The aim was a change in volume per atom of -1.83 % for TaC (rock salt), to within 0.09 %, by adjusting the pressure. The calculations used PET-OMAD-S in UPET. Runs are possible at 2, 4, 6 and 8 GPa and at no other settings.

At 8 GPa, the calculation gives -2.45 %. Since the starting point was an extreme setting and the result was too low, the search can only move in one direction. The next candidate is 4 GPa, and it yields -1.26 %.

Linearly, the target would be reached at about 5.9 GPa. The nearest setting available is 6 GPa, and it yields -1.86 %. This meets the target within the tolerance. The search is complete after three runs.

For reference, the table below lists all runs described above, in the order in which they were made.

| pressure (GPa) | change in volume (%) |
|---|---|
| 8 | -2.45 |
| 4 | -1.26 |
| 6 | -1.86 |